The target is a minimum direct gap of 1.57 eV for Cd4SiSnO8 (P2/m), with a tolerance of 0.01 eV. The pressure is varied, and each setting is calculated with LAK in VASP. Only the values 0, 1.5, 3, 4.5 and 6 GPa can be sampled in the calculations.

The starting point is 4.5 GPa. It gives 1.51 eV. Too low so far. To find the direction, a second run is made at 1.5 GPa, giving 1.39 eV. A linear estimate from the last two runs puts the target near 6.0 GPa. The closest setting is 6 GPa. It gives 1.57 eV. This value is close enough to the target. The search is complete after three runs.

Below is the full list of runs, in the order in which they were made.

| pressure (GPa) | minimum direct gap (eV) |
|---|---|
| 4.5 | 1.51 |
| 1.5 | 1.39 |
| 6 | 1.57 |